Using CP2K with revPBE+D3(BJ), we search for the share of Se replaced by S that brings the maximum zone-centre vibration frequency of CdSe (zinc blende) to 277 cm⁻¹ within 2 cm⁻¹. Calculations are available only at 0, 25, 50, 75 and 100 %.

Starting from 0 %, the calculation gives 193 cm⁻¹.

The opening run at the edge of the range produced a value that is too low. With one side excluded, the search continues at 50 %, which yields 277 cm⁻¹.

The search is complete after two runs, since this value matches the target within the tolerance.